**Strain along [11-20] under uniaxial stress required for a given volume per atom of Mn3CdTe4 (P-3m1)**

Calculations with SevenNet-0 in SevenNet determine which strain along [11-20] under uniaxial stress brings the volume per atom of Mn3CdTe4 (P-3m1) to 24.831 Å³, within 0.010 Å³. Only the settings 0, +1, +2 and +3 % are accessible to the calculations.

Run 1 is made at +2 %. Result: 24.939 Å³. The current value is too high. Since stretching a crystal usually gives it more volume, the next run moves to 0 %, which gives 24.758 Å³. A straight line through the two latest results gives about +0.8 %. The nearest setting that can be used is +1 %. It gives 24.834 Å³. With this result inside the tolerance of the target, the search is complete.